We look for a crystal among 10 crystals of three elements with an effective electron mass of 0.433 mₑ, to within 0.030 mₑ. Each run covers one candidate, with PBEsol in Quantum ESPRESSO. Earlier calculations give the following minimum direct gap for the candidates:

```
candidate,structure,minimum direct gap (eV)
ScAlN2,P-6m2,1.774
Ga2InN3,R3,0.811
ZrCoSb,half-Heusler,1.770
Sr2OsH6,Fm-3m,2.430
SrCu2O2,I4_1/amd,1.700
LiInS2,I4_1/amd,1.530
Mg3CdO4,Pm-3m,3.041
Si5GeN8,I-4,3.796
CaZrO3,cubic perovskite,3.578
Cd2TeSe,P-4m2,0.369
```

For crystals of three elements, earlier results link a larger minimum direct gap mostly to a larger effective electron mass. The next candidate is chosen accordingly.

Cd2TeSe comes first and gives 0.041 mₑ. Since the value is too low, we pick LiInS2, whose minimum direct gap is larger at 1.530 eV. The result is 0.486 mₑ. Too high. We move to a smaller minimum direct gap and take Ga2InN3 (0.811 eV), which gives 0.099 mₑ. With all three runs done, the search has not reached its target of 0.433 mₑ. The minimum direct gap sought should fall between 0.811 eV and 1.530 eV, as the results and the search rule indicate, but the untried candidates all lie outside that range. The closest value, 0.486 mₑ, belongs to LiInS2.